At which biaxial strain in the (0001) plane does the volume per atom of MgZn4S5 (R3m) reach 19.551 Å³, give or take 0.040 Å³? Calculations with PET-OMAD-S+D3(BJ) in UPET can answer that. Only 0, +1, +2 and +3 % are available as settings for the runs.

At 0 %, the first calculation comes out at 19.276 Å³. The value so far is too low. Since stretching a crystal usually gives it more volume, the next setting to try is +2 %, which gives 19.776 Å³. The linear estimate from the last two runs is about +1.1 %. The nearest setting to that is +1 %, and the run there gives 19.525 Å³. With this result inside the tolerance, the search is complete after three runs.